I want the strain along [010] under uniaxial stress at which the mean nearest-neighbour distance of MnFeNi3Pd3 (Pmmm) reaches 2.539 Å, within 0.001 Å. I calculate it with PBEsol in the unnamed plane-wave code. My choice is limited to 0, +0.8, +1.6 and +2.4 %.

I start at 0 %. It gives 2.544 Å. Since the first run sat at an extreme setting and gave too high a value, only one direction is left to search. The next run used +1.6 %. It gave 2.538 Å. This result is within the tolerance, so no further runs are needed.